## Search among crystals of space group P4/nmm by maximum zone-centre phonon frequency without LO shift

Which of 10 crystals of space group P4/nmm has a maximum zone-centre phonon frequency without LO shift of 166.69 cm⁻¹, within 30.00 cm⁻¹? The maximum zone-centre phonon frequency without LO shift is calculated for one candidate at a time with PET-MAD-S 1.6 in UPET 0.3.1. The mean atomic mass, already known, is listed for each candidate below.

```
candidate,mean atomic mass (u)
LiZrPb2,128
NbSiC,44
TiAg,78
LiFeP,31
WSe3,105
RbAgS,75
SrAgSeBr,89
CaPdBN,43
NaCuSe,55
Ag2IBr,106
```

Guiding the choice is a trend seen in earlier results for crystals of space group P4/nmm: a higher mean atomic mass mostly goes with a lower maximum zone-centre phonon frequency without LO shift.

1. First comes RbAgS, whose maximum zone-centre phonon frequency without LO shift comes out as 210.86 cm⁻¹.
2. For TiAg, chosen for its higher mean atomic mass of 78 u after a result that was too high, the calculation gives 308.58 cm⁻¹.
3. Against the rule of thumb, TiAg moved the result away from the target. Clearly the mean atomic mass is not the only factor, and the search goes on. The next candidate, SrAgSeBr, has a higher mean atomic mass (89 u), as the last result was too high. It gives 175.62 cm⁻¹.

Since the result falls within the tolerance of the target, this crystal is the answer and the search ends.